# Search among crystals of two elements for a target bulk modulus

The task is to find which of 11 crystals of two elements has a bulk modulus of 262.72 GPa, to within 5.00 GPa. The bulk modulus is calculated for one candidate at a time with PET-OMat-S+D3(BJ) in UPET.

The table below lists the mean nearest-neighbour distance of every candidate, as obtained in earlier calculations.

| candidate | structure | mean nearest-neighbour distance (Å) |
|---|---|---|
| HgTe | wurtzite | 2.84 |
| Y2O3 | P-3m1 | 2.27 |
| GaSe | P6_3mc | 2.46 |
| Mg3Sb2 | P-3m1 | 2.86 |
| AlSe | P6_3mc | 2.46 |
| InSe | P-6m2 | 2.66 |
| VBr2 | CdI2 type | 2.62 |
| Sn3N4 | P31c | 2.04 |
| Cu2S | antifluorite | 2.37 |
| Si3N4 | I-43d | 1.75 |
| ZnSe | P4/nmm | 2.52 |

Among crystals of two elements, a larger mean nearest-neighbour distance has generally gone with a lower bulk modulus in earlier results, and the search is steered accordingly.

The first candidate is Y2O3, with a bulk modulus of 145.84 GPa. Next comes Si3N4, chosen for its smaller mean nearest-neighbour distance of 1.75 Å because the last result was too low, and it yields 260.03 GPa. That matches the target of 262.72 GPa, so this is the crystal being looked for.